The biaxial strain in the (001) plane required for the strain normal to the plane of NbAlFe2 (Heusler) to reach 0.57 %, within a tolerance of 0.10 %, is located by a series of PBE runs in CP2K. Only the settings -1.5, -0.75, +0.75 and +1.5 % were accessible to the calculations.

At +1.5 %, a value of -0.93 % is obtained. Because a crystal that is stretched in a plane usually gets thinner across it and the current value was too low, -0.75 % was chosen for the next run, giving 0.51 %. The target of 0.57 % is thus met within the tolerance, and no further runs were required.